Finding the thickness of a film with (111) faces that gives Li2O (antifluorite) a wanted band gap

Here we search for the thickness of a film with (111) faces that gives Li2O (antifluorite) a band gap of 7.778 eV, within 0.004 eV, using GLLB-SC in GPAW 26.7.0. The crystal structures were relaxed beforehand with another method, PBE. Keep in mind that runs can be done at 5.3, 10.7, 16 and 21.4 Å and nowhere in between.

The first run, at 10.7 Å, gives 7.739 eV. The result lies below the target. A second run at 16 Å shows which way to go: it gives 7.766 eV. We need to go further in the same direction. At 21.4 Å, the result is 7.776 eV. That is close enough to 7.778 eV, so we stop.